### Search over biaxial strain in the (001) plane for a wanted density in WMoO6 (P4/mmm)

At which biaxial strain in the (001) plane does the density of WMoO6 (P4/mmm) reach 5.66 g/cm³, within 0.01 g/cm³? Answered by PBEsol calculations in the unnamed plane-wave code. The settings are limited to 0, +0.5, +1 and +1.5 %.

Start at 0 %, giving 5.71 g/cm³. Because stretching a crystal usually lowers its density and the current value is too high, +1 % is tried next. It gives 5.61 g/cm³. A straight line through the last two results points to about +0.50 %. +0.5 % is the nearest setting and gives 5.66 g/cm³. The target of 5.66 g/cm³ is met within tolerance, so the search stops here.